Looking through crystals of space group P3m1 for the right volume per atom

Which of the 13 crystals of space group P3m1 has a volume per atom of 25.09 Å³, give or take 0.40 Å³? I checked one candidate at a time with PBE+D3(BJ) calculations in VASP. For guidance I had the mean atomic mass of all candidates already, as in this table.

```
candidate	mean atomic mass (u)
Zr2Hf3Te5S5	101
Al2Ga5InS8	48
Ti2NbMoS8	45
Ta3NbSe4S4	90
Sb8Se3S	104
W2TeSe3	122
ReWSe3S	107
GePb2C	125
Al2B4As3N3	30
Al2Sb4As3P3	72
VSbSe4	81
Ti2VMoS8	42
AlGaPN	35
```

The guide here was a trend from earlier results for crystals of space group P3m1, in which a higher mean atomic mass mostly comes with a larger volume per atom.

1. The first candidate was Sb8Se3S, and its volume per atom came out as 26.88 Å³.
2. To bring the value down, I chose Ta3NbSe4S4, with a lower mean atomic mass of 90 u, and it gave 20.11 Å³.
3. A linear estimate from the last two results gives a mean atomic mass of about 100 u. The nearest candidate still left was Zr2Hf3Te5S5 (101 u), which gave 25.11 Å³.

This one fits, and the search ended after three runs.